Calculations with PBEsol in VASP are used to find out at which pressure the mean nearest-neighbour distance of Fe3O4 (Fd-3m) equals 1.8923 Å, within 0.0010 Å. Only the following settings are available for runs: 0, 2, 4, 6 and 8 GPa.

We begin at 8 GPa and obtain 1.8791 Å.

At this stage the value is too low. Physics helps with the next step: pressure usually brings the atoms closer together. We therefore choose 4 GPa, which gives 1.8917 Å. That is within the tolerance, and the search is complete.